Calculations with PBE in the unnamed code were used to determine at which strain along [110] under uniaxial stress the mean nearest-neighbour distance of Co2NiSi6 (I4/mmm) came to 2.3099 Å, within 0.0004 Å. Only the settings -2, -1, 0, +1 and +2 % were available for the runs.

A first run was made at 0 % and gave 2.3138 Å. At this stage the result was too high. It is known that stretching a crystal usually moves its atoms apart, so the search moved to -1 %. There the value was 2.3118 Å. A straight line through the last two runs reached the target at about -1.9 %. The nearest available setting was -2 %, which gave 2.3100 Å. That value was close enough to 2.3099 Å, and no further runs were made. In total the search took three runs.

The complete sequence of runs is summarised in the table that follows.

| strain (%) | mean nearest-neighbour distance (Å) |
|---|---|
| 0 | 2.3138 |
| -1 | 2.3118 |
| -2 | 2.3100 |